Finding the biaxial strain in the (001) plane at which LiMnPO4 (Pnma) reaches the wanted band gap

This report tracks a search for the biaxial strain in the (001) plane that brings the band gap of LiMnPO4 (Pnma) to 2.197 eV within 0.004 eV, using PBE in VASP. The available settings are limited to -2.4, -1.2, 0, +1.2 and +2.4 %.

Starting at −1.2 % gives 2.079 eV. This is too low, and one run does not show which way to go, so a second run follows at +1.2 %. It gives 2.188 eV. The last step went the right way but not far enough, so the next run is at +2.4 %, further on. It gives 2.208 eV. No setting meets the target. +1.2 % and +2.4 % are neighbours and bracket 2.197 eV, yet both miss the tolerance. Closest: +1.2 %, at 2.188 eV. Linear interpolation places the target near +1.7 %.